Finding a crystal with the right density among crystals of space group P4/nmm

Which of 10 crystals of space group P4/nmm has a density of 7.4 g/cm³, within 0.2 g/cm³? We calculate the density with LDA in SIESTA, one candidate at a time.

The table below gives the mean atomic mass of each candidate, which we know beforehand.

```
candidate	mean atomic mass (u)
TiVN	37.61
HfSiSe	95.18
HfSiTe	111.39
RbLiSe	57.13
Pb2SeS	131.36
CoNi	58.81
SnPbF4	66.98
NaZnAs	54.43
NaCuSe	55.17
HfSiS	79.55
```

When we look at earlier results for crystals of space group P4/nmm, a higher mean atomic mass tends to go with a higher density. That gives us a sensible way to choose.

The first candidate is NaCuSe, and its density comes out as 5.2 g/cm³.

Too low. The next candidate should have a higher mean atomic mass, so we take HfSiS, at 79.55 u, and get 8.4 g/cm³.

From a linear estimate through the last two points, the target lay near a mean atomic mass of 71.93 u. The nearest candidate left was SnPbF4, with 66.98 u. Its result was 7.4 g/cm³.

This is within the tolerance of the target, so this crystal is the one we were looking for.